# Searching over the biaxial strain in the (10-10) plane to reach a target in-plane stress for NaZr2BiO6 (R3)

The task was to find the biaxial strain in the (10-10) plane that brought the in-plane stress of NaZr2BiO6 (R3) to 2.935 GPa, within 0.400 GPa. Each run was a MACE-MPA-0+D3(BJ) calculation done in MACE. We could only run calculations at -2, -1, +1 and +2 %, so we limited the search to these settings.

The first run, at +1 %, gave 1.966 GPa. At this point the value was too low. We knew that more stretching needs more tensile stress, so we chose +2 % as the next setting, on the side that this pointed to. It gave 3.823 GPa. No available setting gave a value within the tolerance. The target of 2.935 GPa was between the results for +1 % and +2 %, and since these two were neighbours, there was nothing left to test between them. We recorded +2 % as the closest, with 3.823 GPa, and noted that a straight line between the two results crossed the target at about +1.5 %.